Calculations with MACE-MPA-0 in MACE are used to find which of 11 crystals of space group Pmmm that contain aluminium has a bulk modulus of 102.6 GPa. Candidates are taken one by one, and a deviation of up to 4.0 GPa is accepted.

Earlier calculations give the formation energy for each candidate, as listed below.

\begin{tabular}{lr}
\hline
candidate & formation energy (eV/atom) \\
\hline
TiNbAl2Co2Pt2 & -0.580 \\
Al7Pt & -0.224 \\
Nb3Al5 & -0.322 \\
Ti4TaNbAl9Mo & -0.355 \\
Ti2TaAl3 & -0.360 \\
ScVAl2 & -0.248 \\
AlCo2Rh & -0.217 \\
ScAlIn2N4 & -0.537 \\
Nb4AlGa3 & -0.269 \\
NbAlB4 & -0.368 \\
Ti2AlCu & -0.216 \\
\hline
\end{tabular}

The search relies on a trend seen in earlier results for crystals of space group Pmmm that contain aluminium. Those with a higher formation energy mostly have a lower bulk modulus. The search starts with Ti4TaNbAl9Mo, which gives 150.4 GPa. That is too high, so the next candidate has a higher formation energy: ScVAl2, with -0.248 eV/atom. It gives 102.9 GPa. The result meets the target value 102.6 GPa. This crystal is the one sought, found after two runs.